### Searching crystals that contain gallium for a target band gap

We look for a band gap of 3.85 eV, within 0.10 eV, among 14 crystals that contain gallium. Each candidate is calculated in turn with SG4 in VASP. Here are the mean nearest-neighbour distances of all candidates, taken from earlier calculations.

```
candidate            mean nearest-neighbour distance (Å)
Zn2GaAgTe4 (I-42m)                                  2.64
Ga3CuP2Se2 (P-4m2)                                  2.36
Mg2AlGa3O8 (R-3m)                                   1.95
MgGa2SiAs4 (I-42m)                                  2.41
AlGa (Cmcm)                                         2.69
MgGa2SiAs4 (Aem2)                                   2.40
MgGa2SiAs4 (Ama2)                                   2.40
Ga3In2As5 (Imm2)                                    2.48
GaAgHg2Te4 (I-42m)                                  2.70
Ga3InP4 (P-43m)                                     2.38
Al4GaSb2As3 (I-4m2)                                 2.52
Ga2TeSe2 (I4_1md)                                   2.45
Ga3InAs4 (P-43m)                                    2.48
Ba2Al3GaO8 (P3)                                     1.91
```

To choose among the candidates, we use what earlier results show for crystals that contain gallium: a larger mean nearest-neighbour distance mostly comes with a smaller band gap.

1. We start with AlGa. Its band gap comes out as 0.00 eV.
2. The result is too low. We move to a crystal with a smaller mean nearest-neighbour distance, Mg2AlGa3O8 (1.95 Å), which gives 3.48 eV.
3. That is below the target, so the next candidate has a smaller mean nearest-neighbour distance: Ba2Al3GaO8, at 1.91 Å. It gives 3.83 eV.

So this crystal meets the target 3.85 eV, and no further candidates need to be checked.